### Target volume per atom of ZrO2 (P4_2/nmc): scan in biaxial strain in the (001) plane

Calculations with SIESTA at the vdW-DF-cx level are used to find the biaxial strain in the (001) plane at which ZrO2 (P4_2/nmc) has a volume per atom of 10.90 Å³ ± 0.04 Å³. No runs are provided outside the set -2, -1, 0, +1 and +2 %.

The search starts at 0 %, which gives 11.22 Å³. -1 % is chosen next. The value so far is too high, and stretching a crystal usually gives it more volume. The run with -1 % gives 11.05 Å³. From the last two points, a straight line predicts the target at about -1.9 %. Running at -2 %, the nearest available value, gives 10.88 Å³. This value meets the target within the tolerance, and the search is finished after three runs.